Search among 12 crystals that contain tellurium for a density of 4.313 g/cm³ (tolerance 0.200 g/cm³). Each candidate run separately, PET-OMat-S in UPET.

Listed below: candidates and mean atomic mass (known beforehand).

| candidate | structure | mean atomic mass (u) |
|---|---|---|
| Zn5Hg3Te8 | P3m1 | 122 |
| Mg6TeSeS4 | P3 | 40 |
| Zn4Be2Te3Se3 | Cm | 75 |
| ZnCu2SiTe4 | I-42m | 91 |
| TiRuTe | half-Heusler | 92 |
| Mg3TeSeS | P3m1 | 52 |
| Mg2Zn2Te3S | Pmm2 | 74 |
| Cd4SnTe2S3 | I4mm | 92 |
| Zn2Hg4Te3Se3 | Pm | 129 |
| ZnSnTeC | I2_12_12_1 | 81 |
| CdAg2SiTe4 | I-4 | 108 |
| Li2Ga2Te3Se | Fmm2 | 77 |

The choice of candidates relies on earlier results for crystals that contain tellurium, in which a higher mean atomic mass has mostly come with a higher density.

Start with ZnCu2SiTe4: 5.567 g/cm³.

Above target, so lower mean atomic mass next: Mg2Zn2Te3S, mean atomic mass 74 u, gives 4.232 g/cm³.

That meets the target of 4.313 g/cm³, so this crystal is the one looked for. Stopped after two runs.